Here we search for one setting. What pressure brings the minimum direct gap of BAs (zinc blende) to 3.35 eV? We accept any result within 0.01 eV. The runs use CP2K 2026.2 with PBE+D3. Keep in mind that we cannot pick any setting we like. Runs exist for 0, 2.5, 5 and 10 GPa and nothing else.

Run one, at 0 GPa, gives 3.32 eV. We started at the extreme setting. The value was too low. So we can only move in one direction, and 2.5 GPa comes next. It gives 3.35 eV. This is within the tolerance, and the search ends. In total we made two runs.